Which of 12 crystals of four elements has an effective electron mass of 0.565 mₑ, within 0.020 mₑ? The effective electron mass is calculated with WC in SIESTA, one candidate at a time. The crystal structures had been relaxed beforehand with PBEsol. From earlier calculations, the band gap is available for every candidate. These values are tabulated below.

```
candidate	structure	band gap (eV)
Y2ScInN4	R3m	0.76
MgZnPI	Pc	0.96
Sr2ScNbO6	P4/mmm	0.73
YAl2InN4	R3m	1.11
NbIn2SbO8	P2	2.32
NaLaHf2O6	P4/mmm	3.45
Na3AlSeC	Ima2	0.51
Ga2CdGeN4	I-4	0.95
Si2GeSnO8	P-1	2.28
Y2GaInO6	P-6m2	2.26
Na8Ti3SnO12	C2	2.95
Cs4PdPtC4	P-3m1	1.47
```

Among crystals of four elements, earlier results indicate that a larger band gap mostly goes with a larger effective electron mass. The choice of candidates was guided by this. Y2GaInO6 is calculated first: 0.377 mₑ. This is too low, so a crystal with a larger band gap is taken next: NaLaHf2O6, with 3.45 eV. It gives 0.578 mₑ. With this result the search ends, since this crystal is the one being looked for.